### Finding the strain along [0001] under uniaxial stress that gives SiGe3 (P-3m1) a chosen mean nearest-neighbour distance

At which strain along [0001] under uniaxial stress does the mean nearest-neighbour distance of SiGe3 (P-3m1) come to 2.4185 Å, within 0.0009 Å? Calculations with Tersoff in LAMMPS answer this. Runs are available only at the following settings: -0.8, 0, +0.8 and +1.6 %.

The first run, at +1.6 %, gives 2.4242 Å. So far the result is too high. It is known that stretching a crystal usually moves its atoms apart, which points the search toward 0 %. That run gives 2.4122 Å. Drawing a straight line through the last two results puts the target near +0.84 %. The closest setting on offer is +0.8 %, and it gives 2.4184 Å. This result is close enough to the target of 2.4185 Å, and the search stops after three runs.

Each run described above appears in the table below, in the order in which it was carried out.

```
strain (%)  mean nearest-neighbour distance (Å)
1.6                                      2.4242
0                                        2.4122
0.8                                      2.4184
```